The task is to find the share of Ni replaced by Li that brings the density of MgInNi2 (I4/mmm) to 4.2 g/cm³, within 0.2 g/cm³, using PBE in Quantum ESPRESSO 7.5. Here the choice is fixed in advance: a run is possible at 0, 25, 50, 75 and 100 % and at no other setting.

Starting with 0 %, the result is 7.2 g/cm³. Look at where we started: an end of the range, and the value was already too high. Only one direction is left, so we go to 50 %, which gives 5.3 g/cm³.

Put a straight line through the last two results and it crosses the target around 79 %. The closest setting on offer is 75 %, which gives 4.3 g/cm³. So we are within the tolerance of the target and can stop here.

All the runs just described are collected below, in the order they were carried out.

```
share replaced (%)  density (g/cm³)
0                               7.2
50                              5.3
75                              4.3
```